**Search over biaxial strain in the (0001) plane for the maximum zone-centre phonon frequency without LO shift of NiO2 (P-3m1)**

Target: maximum zone-centre phonon frequency without LO shift of 685.19 cm⁻¹ for NiO2 (P-3m1), within 2.00 cm⁻¹. Setting to vary: biaxial strain in the (0001) plane. Calculations with r2SCAN+rVV10 in the unnamed code. We can compute at -1.5, -0.75, 0, +0.75 and +1.5 % and at no other settings.

First run at 0 %: 682.12 cm⁻¹. Under the target. A second setting is needed, -1.5 %. Result is 698.85 cm⁻¹. Bracketed between -1.5 % and 0 %. At -0.75 %: 690.67 cm⁻¹. There is no setting that works. -0.75 % gives a result on one side of 685.19 cm⁻¹, 0 % on the other. Both are outside the tolerance. We keep 0 %, with 682.12 cm⁻¹, as the closest. Between the two, a straight line reaches the target at about -0.27 %.